The search covers 14 crystals of space group P3m1. Its aim is an elastic constant C13 of 49 GPa, within 2 GPa. Each step is one calculation with PET-OMAD-S in UPET 0.3.1. The volume per atom of every candidate is known from earlier calculations. It is listed below.

| candidate | volume per atom (Å³) |
|---|---|
| Al2InBSb4 | 27.396 |
| InBSbN | 17.039 |
| Al4Ga2P5N | 18.789 |
| Ga3InB2Sb6 | 25.521 |
| Ag9Pd5 | 15.842 |
| Cd4Hg2Se5S | 27.777 |
| Al3Ga2BSb6 | 26.969 |
| Zn2Cd4Te3Se3 | 29.108 |
| MgZnCdTe3 | 31.818 |
| TaVWC3 | 10.008 |
| ZnCd4HgTe4Se2 | 31.226 |
| Cd8TeSe3S4 | 27.091 |
| Zn7CdTe2S6 | 21.973 |
| AlGa2SbAs2 | 24.655 |

The choice of candidate follows a rule for crystals of space group P3m1. In earlier results, a larger volume per atom mostly came with a lower elastic constant C13.

The search starts with Ag9Pd5. The result is 88 GPa. The target is lower. Hence Al4Ga2P5N is tried, whose volume per atom is larger at 18.789 Å³. Its value is 50 GPa. This crystal meets the target of 49 GPa. The search ends here.